## Value of share of N replaced by C giving a required gap between filled and empty levels for Ta3NbN4O4 (Cm)

For Ta3NbN4O4 (Cm), the share of N replaced by C is varied until the gap between filled and empty levels is 0.711 eV within 0.070 eV. All runs use r2SCAN in VASP. Runs are possible only at the following settings: 0, 8.33, 12.5 and 25 %.

First run at 12.5 %: 0.495 eV. This is too low, and one run does not show which way to go. A second run at 8.33 % gives 0.680 eV. That is close enough to the target, so the search stops here.